**Which of the crystals of three elements has the target volume per atom?**

Using MACE-MPA-0 in MACE 0.3.16, we go through 10 crystals of three elements one by one, looking for a volume per atom of 11.6 Å³ within 0.6 Å³. For every candidate, the mean atomic mass is known in advance. Here they are:

```
candidate,structure,mean atomic mass (u)
Fe2CoRh,Cmcm,68.38
Al2CoNi,P4/mmm,42.90
MgCd3O4,Pm-3m,53.19
Mg2ZnO3,P-3m1,27.00
TiNbRu2,P4/mmm,85.73
Hg5TeS4,I-4m2,125.88
LaCeCl6,P-6,61.47
TlGeN2,P6_3/mmc,76.26
InNi4Bi,P-6m2,93.10
LiAg4Cl5,C2/m,61.57
```

Earlier results for crystals of three elements show that those with a higher mean atomic mass mostly have a larger volume per atom, which helps choose where to look next. Our first calculation is for Mg2ZnO3 and gives 9.8 Å³. Too low a value calls for a higher mean atomic mass. The candidate Al2CoNi, with 42.90 u, is calculated next and gives 11.8 Å³. With that, the crystal we were after is found, after two runs.